Among 11 arsenic-doped crystals that contain selenium, the search is for a crystal with a substitution energy of 0.24 eV, within 0.06 eV, and the candidates are taken one by one and calculated with PET-OMat-S using UPET 0.3.1.

The table below gives the change in volume per atom of the candidates, taken from earlier calculations.

| candidate | crystal structure | defect | change in volume (%) |
|---|---|---|---|
| PtSe | P4_2/mmc | As-doped, cell of 32 atoms | 0.0 |
| LaCuSeO | P4/nmm | As-doped, cell of 32 atoms | 0.1 |
| Sn3Te2Se | P-3m1 | As-doped, −0.75% biaxial strain in the (0001) plane, cell of 24 atoms | -1.0 |
| Zn2SeS | R3m | As-doped, cell of 28 atoms | 1.4 |
| CrAgSeS | R3m | As-doped, cell of 28 atoms | -0.2 |
| MgPbSeS | R3m | As-doped, cell of 28 atoms | 0.8 |
| Mg6SeS5 | P3m1 | As-doped, cell of 48 atoms | 0.2 |
| Pb4TeSeS2 | R3m | As-doped, cell of 32 atoms | -0.5 |
| Hg3Te2Se | I-4m2 | As-doped, cell of 30 atoms | -0.3 |
| NbCu3Se4 | P-43m | As-doped, cell of 32 atoms | -0.1 |
| Se | P3_121 | As-doped, cell of 27 atoms | -3.6 |

For arsenic-doped crystals that contain selenium, earlier results indicate that a larger change in volume per atom mostly comes with a higher substitution energy. This relation is used to direct the search. The search begins with As-doped NbCu3Se4, whose substitution energy comes out as 1.35 eV. Since this is too high, a crystal with a smaller change in volume per atom is taken next: As-doped Sn3Te2Se, with a change in volume per atom of -1.0 %, which gives 0.78 eV. With the value too high, the next choice is As-doped Se, which has a smaller change in volume per atom of -3.6 % and gives 0.22 eV. This is accordingly the crystal that the search set out to find.